# Selecting from crystals of three elements by formation energy

Among 9 crystals of three elements, the search looks for a formation energy of −2.08 eV/atom, within 0.06 eV/atom. Each candidate is calculated in turn with SevenNet-0 in SevenNet 0.13.0. Each candidate's mean atomic mass is known beforehand, as listed below.

| candidate | mean atomic mass (u) |
|---|---|
| Mg5Cu2O7 (C2/m) | 25.8 |
| ZrVC2 (R-3m) | 41.5 |
| LiAgF2 (Pmn2_1) | 38.2 |
| CoNiSn (P3m1) | 78.8 |
| TaNbC2 (Imma) | 74.5 |
| Al5Ga3N8 (P3m1) | 28.5 |
| CaZrO3 (cubic perovskite) | 35.9 |
| TlAgO2 (R-3m) | 86.1 |
| LiBiTe2 (R-3m) | 117.8 |

Earlier results for crystals of three elements show that those with a higher mean atomic mass mostly have a higher formation energy. This guides the choice here.

The first candidate is TaNbC2. Its formation energy comes out at −0.59 eV/atom. Too high, so next is Mg5Cu2O7, with its lower mean atomic mass (25.8 u). It comes out at −2.07 eV/atom. With this result the search is complete: this crystal meets −2.08 eV/atom.